Selecting crystals that contain lithium by band gap

Among 12 crystals that contain lithium, the one sought has a band gap of 2.20 eV, allowing 0.20 eV. Its band gap is obtained candidate by candidate with r2SCAN in VASP. The geometries used here come from an earlier relaxation with PBEsol. The table lists the candidates with their known mean atomic masses.

| candidate | structure | mean atomic mass (u) |
|---|---|---|
| LiNbO3 | P4/mbm | 29.6 |
| Li3LaBi2 | P-3m1 | 96.3 |
| LiNbO3 | R-3 | 29.6 |
| Li4AlAgPt2 | R-3m | 69.1 |
| LiCoPO4 | I-4 | 23.0 |
| LiTbSn | half-Heusler | 94.9 |
| Li4H8I2BrClO4 | Pm | 23.4 |
| Na3LiO2 | Pn-3m | 18.0 |
| Li2CdSnPb2 | R3m | 109.9 |
| LiZr2BiS6 | Pmm2 | 59.1 |
| Li5SbO5 | C2/m | 21.5 |
| BaLi2MgP2O8 | P-3 | 26.1 |

Within crystals that contain lithium, earlier results link a higher mean atomic mass to a smaller band gap in most cases, which guides the choice of candidates. BaLi2MgP2O8 comes first. Its band gap is 6.78 eV. Since the result exceeds the target, Li3LaBi2 follows, its mean atomic mass being higher at 96.3 u. The result is 0.32 eV. On a straight line through the previous two results, the target falls at a mean atomic mass of about 75.9 u. Next is Li4AlAgPt2 (69.1 u), giving 0.00 eV. The result for Li4AlAgPt2 moved away from the target, against the rule of thumb, so the mean atomic mass is not all that counts. Since the result falls short of the target, LiNbO3 (P4/mbm) follows, its mean atomic mass being lower at 29.6 u. The result is 2.18 eV. This crystal matches the target of 2.20 eV and is the one that was looked for. The search ends after four runs.